Here the task is to tune the pressure until the mean nearest-neighbour distance of Si2GeC2 (R3m) is 1.8916 Å, within 0.0010 Å. The runs are done with rev-vdW-DF2 in VASP 6.6.1. The settings you can choose from are 0, 1.5, 3, 4.5 and 6 GPa, and nothing in between can be run.

The calculation at 4.5 GPa comes out at 1.8962 Å. We move to 6 GPa, since the value so far is too high and pressure usually brings the atoms closer together. This run gives 1.8911 Å. This lies within the tolerance of the target, so no further runs are needed. For exactly 1.8916 Å, interpolating between the runs gives a setting of about 5.85 GPa.